# Screening crystals of space group Pm that contain tin for a target Young's modulus

Our task is to find, among 14 crystals of space group Pm that contain tin, a crystal whose Young's modulus is 70.42 GPa, within 10.00 GPa. Each candidate is calculated in turn with MACE-MPA-0, using MACE 0.3.16.

Earlier calculations have already provided the mean nearest-neighbour distance for all candidates. They are collected in the following table.

| candidate | mean nearest-neighbour distance (Å) |
|---|---|
| MgGaInSnN4 | 2.04 |
| Si2SnN4 | 1.78 |
| Si16Ge2SnPb | 2.39 |
| HfSi2SnO8 | 1.87 |
| Ge3Sn4Pb | 2.64 |
| Si5Sn | 2.41 |
| Si5GeSn2 | 2.42 |
| Si2GeSnO8 | 1.85 |
| Si2GeSn3N8 | 1.85 |
| NiCu2Sn | 2.62 |
| Ge6SnPb | 2.53 |
| Zn2CdSnO4 | 2.06 |
| Cd3Ni2Pt2Sn3 | 2.67 |
| GeSn6C | 2.46 |

Among crystals of space group Pm that contain tin, a larger mean nearest-neighbour distance has mostly gone together with a lower Young's modulus in earlier results, and this guides our choice.

The first candidate is MgGaInSnN4, and its Young's modulus comes out as 158.81 GPa.

The result is above the target. We therefore try Si16Ge2SnPb, with a larger mean nearest-neighbour distance of 2.39 Å, and obtain 94.96 GPa.

Joining the last two results by a straight line, we expect the target at a mean nearest-neighbour distance near 2.52 Å. The closest remaining candidate is Ge6SnPb (2.53 Å), which gives 60.98 GPa.

This crystal meets the requirement, which completes the search.